The question is at which pressure the maximum atomic spin moment of Co3Pt (Cu3Au type) reaches 1.648 μB, within 0.006 μB. Calculations with PBEsol in FLEUR answer it. No runs can be made at settings other than 0, 5, 10, 15 and 20 GPa.

The search starts at 0 GPa. The result is 1.776 μB.
The first run used a setting at one end of the range. Its result was too high. Only settings on one side now remain. The next run uses 5 GPa. It gives 1.749 μB.
Drawing a straight line through the last two runs puts the target at about 23.7 GPa. The run is made at 20 GPa, as close as possible. It gives 1.649 μB.
The condition is fulfilled. No further runs are needed.

The table that follows records each run of the procedure above in its order of execution.

| pressure (GPa) | max. spin moment of an atom (μB) |
|---|---|
| 0 | 1.776 |
| 5 | 1.749 |
| 20 | 1.649 |